## Setting share of Mn replaced by Mg for a target density in MnNi2Sn (Heusler)

Which share of Mn replaced by Mg gives MnNi2Sn (Heusler) a density of 8.36 g/cm³? The tolerance is 0.07 g/cm³. Runs with SevenNet-0 in SevenNet settle this. Only the settings 0, 25, 50, 75 and 100 % are available for runs.

At 75 % the result is 7.71 g/cm³. The value is too low. One run gives no direction. The second run, at 25 %, yields 8.38 g/cm³. This lies within the tolerance, and the search ends. By interpolation, the value of 8.36 g/cm³ lies at about 26.5 %.